Question: which of 11 crystals that contain gallium has a minimum direct gap of 1.83 eV, within 0.10 eV? The minimum direct gap is calculated with LDA in ABINIT 10.8.3, one candidate at a time. Structures had been relaxed with PBEsol before these calculations.

For all candidates, the mean atomic mass is already available:

```
candidate  structure  mean atomic mass (u)
GaInO3           R32                    47
AlGa4As5         I-4                    68
GaAlAs2        P-4m2                    62
GaPO4         P3_121                    27
Al3GaP4           Cm                    34
Al2GaN3       I4/mmm                    28
Al2GaAsP2      I-4m2                    43
Al2GaInO6         Pm                    33
VGaO4        P-42_1m                    31
GaAlN2         I-42d                    31
GaIn2AsP2      I-4m2                    73
```

The choice uses a trend from earlier results for crystals that contain gallium: where the mean atomic mass is higher, the minimum direct gap is mostly smaller.

1. Starting with AlGa4As5, the calculation gives 0.48 eV.
2. Since the value is too low, the next candidate has a lower mean atomic mass: GaInO3, with 47 u. Result: 1.81 eV.

That is the crystal we were looking for, found after two runs.